Matching a target density within crystals that contain titanium

Which of 11 crystals that contain titanium has a density of 6.36 g/cm³, within 0.20 g/cm³? The density is calculated with revTPSS in VASP, one candidate at a time.

The mean atomic mass of each candidate is already known and listed below.

```json
[
  {"candidate": "TiBe", "structure": "CsCl type", "mean atomic mass (u)": 28},
  {"candidate": "ZrTi2N3", "structure": "I4/mmm", "mean atomic mass (u)": 38},
  {"candidate": "ZrTiN2", "structure": "P4/mmm", "mean atomic mass (u)": 42},
  {"candidate": "TiSnSeO2", "structure": "Pmm2", "mean atomic mass (u)": 56},
  {"candidate": "TiNbAl5W", "structure": "P4/mmm", "mean atomic mass (u)": 57},
  {"candidate": "HfTiC2", "structure": "P4/mmm", "mean atomic mass (u)": 63},
  {"candidate": "TiO2", "structure": "I4_1/amd", "mean atomic mass (u)": 27},
  {"candidate": "TiPtSi", "structure": "half-Heusler", "mean atomic mass (u)": 90},
  {"candidate": "TiTaSiC", "structure": "R3m", "mean atomic mass (u)": 67},
  {"candidate": "Ti2VWSi4", "structure": "Pmmm", "mean atomic mass (u)": 55},
  {"candidate": "Ti2PBr", "structure": "P-6m2", "mean atomic mass (u)": 52}
]
```

Among crystals that contain titanium, earlier results show a common trend: the higher the mean atomic mass, the higher the density, in most cases. This trend directs the search.

1. The calculation for TiPtSi, the first candidate, gives a density of 9.00 g/cm³.
2. Since the value exceeds the target, we turn to a crystal with a lower mean atomic mass, HfTiC2 (63 u). Its result is 9.19 g/cm³.
3. With HfTiC2, the value went in the wrong direction. The mean atomic mass evidently does not decide the result on its own, and the search goes on. Since the value exceeds the target, we turn to a crystal with a lower mean atomic mass, ZrTi2N3 (38 u). Its result is 6.04 g/cm³.
4. Linear estimate from the last two results: the target should lie at a mean atomic mass near 41 u. The closest remaining candidate is ZrTiN2, with 42 u. Its result is 6.35 g/cm³.

Its result lies within the tolerance, so this is the crystal that was looked for.